Screening of crystals that contain indium for a target minimum direct gap

Using VASP and LDA, the minimum direct gap of 16 crystals that contain indium is calculated one candidate at a time until a value of 1.22 eV within 0.07 eV is found. Structural relaxation had been carried out separately, with PBE, prior to these calculations. The table below lists the known mean atomic mass of each candidate.

| candidate | structure | mean atomic mass (u) |
|---|---|---|
| Ga2InN3 | Cm | 49 |
| Zn4GaInO7 | P6_3/mmc | 43 |
| ScInS3 | Cm | 51 |
| Sr2In2O5 | Ima2 | 54 |
| Sr2TaInO6 | P4/mmm | 57 |
| Sc2AlInN4 | I-4m2 | 36 |
| GaInSiGeO7 | P1 | 36 |
| In2SiO5 | Pnma | 42 |
| KInSe2 | I-42d | 78 |
| Sc3AlIn2N6 | C2/m | 40 |
| InAlN2 | Pmc2_1 | 42 |
| Ga2In3AsP4 | R3m | 68 |
| Sc2GaInN4 | I-4m2 | 41 |
| KIn2AgSe4 | I-4 | 87 |
| ScAl2InO6 | P2_1/c | 31 |
| Sc4InN5 | I4/m | 36 |

For crystals that contain indium, earlier results indicate that the minimum direct gap is mostly smaller where the mean atomic mass is higher. Candidates are chosen accordingly.

1. The minimum direct gap of Sc2AlInN4, taken first, comes out as 1.46 eV.
2. A higher mean atomic mass is sought because the last value is too high. The candidate InAlN2 (42 u) is taken and gives 1.26 eV.

The target of 1.22 eV is met, so this is the crystal that was looked for.